Screening crystals that contain aluminium for a target band gap

Calculations with LAK in VASP are run on one candidate at a time to find which of 8 crystals that contain aluminium has a band gap of 1.0 eV, within 0.1 eV. Earlier calculations supply the formation energy for the candidates, tabulated here.

```
candidate          formation energy (eV/atom)
AlNiCu2 (R-3m)                          0.016
ScAl2Ga3N6 (P31m)                      -1.174
Y6Al2N (Fm-3m)                         -0.607
Al2In3BN6 (P3m1)                       -0.432
AlIn3N4 (R-3m)                         -0.186
AlCu3 (Fm-3m)                          -0.164
AlGaInN3 (P3m1)                        -0.710
AlIn2As3 (I-4m2)                       -0.480
```

In crystals that contain aluminium, as earlier results show, a smaller band gap mostly accompanies a higher formation energy. The search uses this as a guide.

A first calculation, for AlCu3, gives 0.0 eV. The last result is too low, so a crystal with a lower formation energy comes next: AlIn2As3, at -0.480 eV/atom. It gives 0.9 eV. Close enough to 1.0 eV, so this crystal is the one looked for.